Which of the 12 crystals that contain potassium has a bulk modulus of 78.62 GPa, within 5.00 GPa? To answer this, candidates were calculated one after another with r2SCAN in the unnamed plane-wave code.

Values of mean nearest-neighbour distance for each candidate, taken from earlier calculations, are listed below.

| candidate | mean nearest-neighbour distance (Å) |
|---|---|
| KLaHfO4 (P4/nmm) | 2.1679 |
| KPdF3 (cubic perovskite) | 2.2942 |
| ThK2F6 (P-62m) | 2.4062 |
| KZnF3 (cubic perovskite) | 2.1908 |
| K2TaVO6 (Fm-3m) | 2.0743 |
| Rb2KNb3O9 (P3m1) | 2.0661 |
| Rb2KTa3O9 (P3m1) | 2.1151 |
| K2AlInTe4 (I-42m) | 2.9161 |
| K2AlAgCl6 (Fm-3m) | 2.6083 |
| KNa2CuO2 (I4mm) | 2.1066 |
| RbKBr2 (P4/mmm) | 3.4926 |
| CsKPdBr4 (Pmmm) | 2.7754 |

In previous work on crystals that contain potassium, crystals with a larger mean nearest-neighbour distance were found for the most part to have a lower bulk modulus. This observation informed the order in which candidates were examined. The initial candidate was Rb2KNb3O9, whose bulk modulus came out at 105.16 GPa. With the result above the target, the search moved to KPdF3, whose mean nearest-neighbour distance is larger at 2.2942 Å, and obtained 80.95 GPa. As the value lies within the tolerance, this is the crystal sought, found after two runs.